**Searching crystals of four elements for a set minimum direct gap**

Of 15 crystals of four elements, we looked for one with a minimum direct gap of 1.48 eV to within 0.10 eV, calculating the minimum direct gap with HSE06 in VASP for one candidate at a time. Before these calculations, the crystal structures were relaxed with r2SCAN.

Below is the mean atomic mass of each candidate, which was known before the search.

| candidate | structure | mean atomic mass (u) |
|---|---|---|
| Sr2ScNbO6 | P4/mmm | 40.91 |
| Sr2Ti3PbO9 | P4/mmm | 44.67 |
| MgZn2CdS4 | Cm | 49.46 |
| Ba2TiPbO6 | Amm2 | 62.57 |
| ZrSi3Ge2N8 | Cc | 30.91 |
| Sc3AlB2N6 | Cm | 22.29 |
| MgVAsO6 | Cm | 27.35 |
| Al4Sb2AsP | Cm | 57.17 |
| CaLaScO4 | I4mm | 41.13 |
| SrAl2B2O7 | R32 | 22.93 |
| Cd2SiGeO6 | R3 | 42.15 |
| GaIn4Sb4P | Cm | 104.70 |
| LiYTi2O6 | Pmn2_1 | 28.76 |
| Si2GeSn3N8 | Cm | 42.64 |
| Al7Sb2As4P | R3m | 54.50 |

In earlier results for crystals of four elements, the minimum direct gap was mostly smaller when the mean atomic mass was higher. The candidates were chosen with this in mind.

1. For the first candidate, Cd2SiGeO6, the minimum direct gap came out as 3.90 eV.
2. The result was above the target, so Al4Sb2AsP came next, at a higher mean atomic mass of 57.17 u. It gave 1.15 eV.
3. A linear estimate from the last two results gave a mean atomic mass of about 55.37 u. The closest remaining candidate was Al7Sb2As4P (54.50 u), which gave 1.50 eV.

With this result the crystal was identified, and the search was complete.